**Screening crystals that contain nitrogen by minimum direct gap**

There are 11 crystals that contain nitrogen to choose from, and the goal is a minimum direct gap of 0.45 eV within 0.10 eV. Candidates are calculated in turn with PBEsol in FLEUR.

The mean atomic mass is already known for every candidate and is listed below.

```
candidate  structure  mean atomic mass (u)
MgBe2N2        P-3m1                  14.1
LuCuIN          P3m1                  94.9
YSc4InN6        C2/m                  39.0
Al2InN3        P-3m1                  35.1
GaB2N3          Imm2                  22.2
Sc2InN3       I4/mmm                  41.1
Lu2InN3       I4/mmm                  84.5
YScAl2N4        R-3m                  30.5
ScAlN2          C2/m                  25.0
Y2ScInN4         R3m                  49.2
SrMg2N2        P-3m1                  32.8
```

Earlier results for crystals that contain nitrogen show that those with a higher mean atomic mass mostly have a smaller minimum direct gap. That guides the choice of the next candidate.

The first candidate is GaB2N3, with a minimum direct gap of 3.08 eV. That is too high, so the next pick has a higher mean atomic mass: Lu2InN3, with 84.5 u. It gives 0.42 eV. Lu2InN3 meets the target of 0.45 eV with 0.42 eV, after two runs.